Among 10 crystals of space group Pm, I am looking for one with a Debye temperature of 206.7 K, within 10.0 K. I calculate the Debye temperature one candidate at a time with PET-MAD-S 1.6 in UPET 0.3.1.

The table below gives the volume per atom of each candidate, as known from earlier calculations.

```
candidate	volume per atom (Å³)
Zn3Cd3Te4SeS	28.988
Mg2Cd2TeS3	26.345
Ga6Sb3As2P	25.295
ZrTi3Si3Ge	15.857
Hf2SiGe3N8	13.406
ZnCd3TeSeS2	26.902
YScAl4N6	10.498
AlGaIn2P4	22.912
Si10GeSn	21.409
Al3GaSb4	29.385
```

Among crystals of space group Pm, earlier results show that a larger volume per atom mostly goes with a lower Debye temperature. I let this guide which candidate to try.

The first calculation, for Mg2Cd2TeS3, gives 231.3 K. The value is above the target. I therefore chose ZnCd3TeSeS2, with its larger volume per atom of 26.902 Å³, and got 203.6 K. This is the crystal I was looking for, so the search ends after two runs.